At what strain along [001] under uniaxial stress does the minimum optical phonon frequency of Mg2Pb (antifluorite) come to 167.31 cm⁻¹, within a tolerance of 0.70 cm⁻¹? This is settled by calculations at the PW91 level in SIESTA. Calculations are, however, available only at -3, -1.5, 0, +1.5 and +3 %, so the answer must be drawn from these settings alone.

At 0 %, the calculation yields 157.84 cm⁻¹.

To learn how the value responds, a second calculation is carried out at +1.5 %, the first having come out too low. It yields 154.89 cm⁻¹.

The change moved the value away from the target, and −1.5 %, on the opposite side, is tried next. This yields 167.20 cm⁻¹.

The target of 167.31 cm⁻¹ is thereby met to within the tolerance, and the search stops here.